We want a crystal with a bulk modulus of 157 GPa, to within 10 GPa, from a list of 9 crystals that contain carbon. The calculations, with PBE in CP2K, go one candidate at a time.

The starting point is the formation energy of each candidate, which earlier calculations have already supplied:

```
candidate    structure  formation energy (eV/atom)
HfC        zinc blende                      -0.425
KYC4              C2/m                       0.154
TaNbCN          P4/mmm                      -0.845
Si2SnC            Pmm2                       0.511
Hf2PC            P-3m1                      -1.013
SiSnC2           I-42d                       0.343
HfSn3C4          P-43m                       0.594
TiTaC2          P4/mmm                      -0.884
GePb2C           P-4m2                       1.028
```

In earlier results for crystals that contain carbon, the formation energy and the bulk modulus have mostly moved in opposite directions, so that a higher formation energy meant a lower bulk modulus. The search follows this trend.

1. First in line is TiTaC2, with a result of 293 GPa.
2. This is too high, so the next candidate should have a higher formation energy: KYC4, with 0.154 eV/atom. It gives 41 GPa.
3. Joining the last two results with a straight line points to a formation energy near -0.324 eV/atom. The closest remaining candidate is HfC, at -0.425 eV/atom, which yields 159 GPa.

This is close enough to the target of 157 GPa, so this crystal is the one the search was looking for, found after three runs.